At which biaxial strain in the (100) plane does the volume per atom of CrWSi2Ge2 (Amm2) reach 13.18 Å³, within 0.04 Å³? Calculations with LDA in the unnamed code answer this. Runs are available only at -2, -1, 0, +1 and +2 %.

First result: 12.74 Å³, at -2 %.
The value so far is too low. Since stretching a crystal usually gives it more volume, the next setting is 0 %, which gives 13.16 Å³.
That is within tolerance, so no further run is needed. The search took two runs.